# Looking through crystals of four elements for a given maximum zone-centre phonon frequency without LO shift

Which of these 12 crystals of four elements has a maximum zone-centre phonon frequency without LO shift of 670.4 cm⁻¹, within 20.0 cm⁻¹? We find out by running PBEsol in SIESTA 5.4.2 on one candidate at a time.

Earlier calculations tell us the bulk modulus of all the candidates. Let us write them down.

```
candidate,structure,bulk modulus (GPa)
LiInPtSn,F-43m,97.72
ScGaCu2O4,P-3m1,155.65
Sc2AlGaO6,P-6m2,197.01
YScInN3,I4mm,173.93
GaCu2BS4,I-42m,106.15
AlGa2As2P,Imm2,73.70
NaMg2AlSe4,I-42m,35.93
Ba2TaAlO6,P4/mmm,171.24
GaInBiAs,Pmm2,47.30
ZnGa4CdO8,F-43m,178.70
AlIn3Bi2P2,R3m,48.47
Sc2AlGaO6,R3,185.21
```

For crystals of four elements, earlier results tell us something useful: when the bulk modulus is higher, the maximum zone-centre phonon frequency without LO shift is mostly higher too. So we let the bulk modulus steer the search.

Our first calculation, for Ba2TaAlO6, gives a maximum zone-centre phonon frequency without LO shift of 710.6 cm⁻¹.

The result is above the target, so we go for a lower bulk modulus. With ScGaCu2O4, at 155.65 GPa, we get 744.5 cm⁻¹.

Here ScGaCu2O4 pulls us away from the target, contrary to what bulk modulus suggests. So bulk modulus is not all that matters, and we continue. Since we're above the target, we try GaCu2BS4, with its lower bulk modulus of 106.15 GPa. It gives 668.2 cm⁻¹.

So GaCu2BS4 is our answer, with 668.2 cm⁻¹. It takes three runs to get there.